## Which of the crystals of two elements reaches the wanted effective electron mass?

This page follows a search among 15 crystals of two elements for an effective electron mass of 0.91 mₑ, within 0.03 mₑ. Each candidate gets its own WC calculation in FLEUR. We relax the crystal structures with r2SCAN before these calculations. The table below lists the minimum direct gap of each candidate from earlier calculations.

| candidate | minimum direct gap (eV) |
|---|---|
| BiCl3 (P6_3/m) | 3.10 |
| BSb (zinc blende) | 2.54 |
| Sn3As4 (P-43m) | 0.49 |
| AcBr3 (P6_3/m) | 4.01 |
| BP (wurtzite) | 2.73 |
| K3P (Fm-3m) | 0.97 |
| AcI3 (P6_3/m) | 2.80 |
| TiO2 (P4_2/nmc) | 2.53 |
| CaCl2 (rutile) | 5.25 |
| SnO2 (rutile) | 0.93 |
| ZnS (wurtzite) | 2.05 |
| PbS (P6_3/mmc) | 1.33 |
| CsF (rock salt) | 5.74 |
| BAs (zinc blende) | 3.25 |
| SnO2 (P4_2/nmc) | 1.14 |

Earlier results for crystals of two elements show that those with a larger minimum direct gap mostly have a larger effective electron mass. We use this to guide the choice.

1. The first candidate is Sn3As4, and its effective electron mass comes out as 0.09 mₑ.
2. Too low, so we pick CaCl2, with a larger minimum direct gap of 5.25 eV, and get 0.92 mₑ.

CaCl2 gives 0.92 mₑ and so meets the target of 0.91 mₑ.